At what biaxial strain in the (001) plane does Ga3Pd7 (C2/m) reach a volume per atom of 14.48 Å³, to within 0.01 Å³? Calculations with r2SCAN in VASP 6.6.1 can settle this. For this one, runs can be done at -3, -2, -1 and 0 % and nowhere in between.

Starting at −1 %, the run gives 14.58 Å³.

At this point the result is too high. The physics helps here: stretching a crystal usually gives it more volume. So −2 % is the sensible next step, and it returns 14.49 Å³.

That is within the tolerance, so the search stops here.